I tried to determine the strain along [001] under uniaxial stress at which Na4LiBr5 (I4/mmm) reaches a mean nearest-neighbour distance of 2.8689 Å, allowing a deviation of 0.0010 Å. All runs were done with r2SCAN in the unnamed plane-wave code. Runs were possible only at -1, -0.5, 0, +0.5 and +1 %, so I had to choose from these values.

At 0 %, where I began, the value came out as 2.8721 Å.

Because stretching a crystal usually moves its atoms apart, and my value was too high, I tried -0.5 % next and obtained 2.8647 Å.

So the search ended here. The settings -0.5 % and 0 % are next to each other, and their results bracket 2.8689 Å without either being close enough. I report 0 % as the closest, with 2.8721 Å. Drawing a straight line between the two results, I estimate that the target would be reached at about -0.22 %.